Among 10 crystals of space group R-3m that contain hydrogen, a crystal is sought whose elastic constant C12 equals 94 GPa to within 3 GPa. Candidates are calculated one after the other with PET-OMat-S in UPET.

The following table lists the formation energy of the candidates, taken from earlier calculations.

| candidate | formation energy (eV/atom) |
|---|---|
| LaGdH6 | −0.586 |
| HfPbH6 | 0.118 |
| NbSnH4 | 0.154 |
| LaScH4 | −0.593 |
| LaCeH6 | −0.543 |
| LaNdH6 | −0.579 |
| LaLuH6 | −0.558 |
| ZrHfV2H8 | −0.342 |
| TiNbH4 | −0.382 |
| ZrNbH4 | −0.413 |

Earlier results for crystals of space group R-3m that contain hydrogen show that those with a higher formation energy mostly have a higher elastic constant C12. This guides the choice of candidates.

A first calculation for HfPbH6 yields 75 GPa.

As the value falls short of the target, the next candidate is chosen with a higher formation energy. This is NbSnH4 (0.154 eV/atom), which yields 93 GPa.

This crystal is therefore the one sought, and the search ends.